Which of 9 crystals of space group P3m1 has a mean nearest-neighbour distance of 2.113 Å, within 0.030 Å? Candidates are calculated one at a time with PBE using VASP 6.6.1. The mean atomic mass is already known for each candidate. It is listed below.

| candidate | mean atomic mass (u) |
|---|---|
| HfWC2 | 96.6 |
| Sc2Al3BN6 | 22.1 |
| ZnCd2TeSe2 | 96.0 |
| LaTiFe2O6 | 39.4 |
| Mg3Zn2CdTe6 | 90.1 |
| Ti2AlCu | 46.6 |
| Cu2Au4Pd3Sb3 | 133.3 |
| Ba2Zr2TiPbO9 | 57.1 |
| InBPN | 42.7 |

For crystals of space group P3m1, earlier data link mean atomic mass and mean nearest-neighbour distance. A higher mean atomic mass mostly comes with a larger mean nearest-neighbour distance. The search follows this link. First, Ti2AlCu is calculated. It gives 2.690 Å. The last result is too high. A lower mean atomic mass should help, so Sc2Al3BN6 (22.1 u) is calculated. It gives 1.848 Å. A straight line through the last two results puts the target at a mean atomic mass of about 29.8 u. Of the crystals left, LaTiFe2O6 comes nearest, with 39.4 u. It gives 2.099 Å. This crystal is the one that was searched for.